The aim is a mean nearest-neighbour distance of 1.96 Å, within 0.03 Å, among 13 crystals that contain carbon. Each candidate gets its own PET-MAD-S 1.6+D3(BJ) calculation in UPET. Already available for every candidate is the mean atomic mass, listed here.

| candidate | mean atomic mass (u) |
|---|---|
| CN (Pnnm) | 13.0 |
| SiPbC2 (P3m1) | 64.8 |
| SiH9C3Cl (P2_1/m) | 7.8 |
| FeC5O5 (C2/c) | 17.8 |
| H2C11OF4 (P-1) | 12.6 |
| KSrCO3F (P-6m2) | 29.4 |
| SiC (R3m) | 20.0 |
| SnCO4 (Cc) | 32.5 |
| Si6SnC7 (R3m) | 26.5 |
| BC2N (P222_1) | 12.2 |
| H5C9SClO (P-1) | 11.6 |
| H6C14SN2OF2 (P-1) | 11.1 |
| ZnH6C2 (P2_1/c) | 10.6 |

Within crystals that contain carbon, earlier results mostly pair a higher mean atomic mass with a larger mean nearest-neighbour distance. The selection follows this. Starting with ZnH6C2, the result is 1.18 Å. With the value too low, SiPbC2 comes next for its higher mean atomic mass of 64.8 u, and it gives 1.97 Å. Close enough to 1.96 Å. This crystal is the one, found after two runs.